### Adjusting the biaxial strain in the (10-10) plane to set the strain normal to the plane of MnGaRu2 (Heusler)

For MnGaRu2 (Heusler), we search for the biaxial strain in the (10-10) plane that brings the strain normal to the plane to 0.5 % within 0.1 %. Each run is a PBEsol calculation in the unnamed plane-wave code. The choice is limited to -1.5, -0.75, +0.75 and +1.5 %. Runs at other settings are not possible.

We start at +0.75 % and obtain −0.5 %. The result so far is too low, and a crystal that is stretched in a plane usually gets thinner across it. On that basis the search continues with −1.5 %, which returns 1.1 %. Following a straight line through the last two runs leads to roughly −0.66 %. The closest available setting, −0.75 %, yields 0.5 %. With this result inside the tolerance, the search is complete. It took three runs in total.